Here we look for the strain along [110] under uniaxial stress at which the volume per atom of SrAg2S2 (I4_1/amd) equals 23.13 Å³, within 0.02 Å³, based on PBEsol calculations in CP2K. Runs are available only at the following settings: -2, -1, 0, +1 and +2 %.

At 0 %, the starting point, the result is 23.31 Å³.

The value so far is too high. Since stretching a crystal usually gives it more volume, the next setting to try is -2 %, and it gives 23.14 Å³.

That is within the tolerance, so the search ends here.